# Strain along [1-100] under uniaxial stress as a means to set the volume per atom of In2PN (P3m1)

The target is a volume per atom of 20.24 Å³ ± 0.01 Å³ for In2PN (P3m1). The required strain along [1-100] under uniaxial stress is found from PBEsol runs in VASP. Calculations are available only at -0.8, 0, +0.8 and +1.6 %.

The first run, at 0 %, gives 20.13 Å³.

The current value is too low, and stretching a crystal usually gives it more volume. The search therefore moves to +1.6 %, with 20.24 Å³. This meets the target of 20.24 Å³ within tolerance, ending the search after two runs.